I search 9 crystals that contain oxygen for a band gap of 4.5 eV, within 0.1 eV, calculating each candidate in turn with vdW-DF-cx in Quantum ESPRESSO 7.5. I took the structures from an earlier relaxation with PBEsol.

The candidates and their known mean atomic mass are as follows.

| candidate | mean atomic mass (u) |
|---|---|
| ZrHfO4 (P2_1/c) | 55.62 |
| SrCa2Ti3O9 (Amm2) | 30.36 |
| MgZnO2 (R-3m) | 30.42 |
| K2CaC2O6 (R-3m) | 21.66 |
| TiSiO4 (F-43m) | 23.32 |
| Mg2ZnO3 (I4/mmm) | 27.00 |
| Bi2SeO2 (I4/mmm) | 105.79 |
| Li2TaNbO6 (R3) | 38.37 |
| GaBO3 (R-3c) | 25.71 |

For crystals that contain oxygen, earlier results link a higher mean atomic mass to a lower value of band gap in most cases. I pick candidates with this in mind. I start with GaBO3, which gives 4.2 eV. Since this falls short, the next candidate should have a lower mean atomic mass. I choose K2CaC2O6, at 21.66 u, and get 4.5 eV. With this crystal the search is complete after two runs.